The aim was a mean nearest-neighbour distance of 2.5946 Å for Sn2SeS3 (P3m1), within 0.0007 Å, by adjusting the shear strain between [11-20] and [1-100]. All runs were PBE+D3(BJ) calculations in GPAW. We can run at 0, +0.75, +1.5 and +2.25 %, but not at anything in between or beyond those.

To begin with I did a run at +0.75 % and got 2.6042 Å. That is above the target. To see which way the value moves, a second run was needed, and at +1.5 % it gave 2.5994 Å. A straight line through the last two runs reaches the target at about +2.25 %. The nearest available setting is +2.25 %, which gave 2.5947 Å. That falls within the tolerance, so no further runs were needed.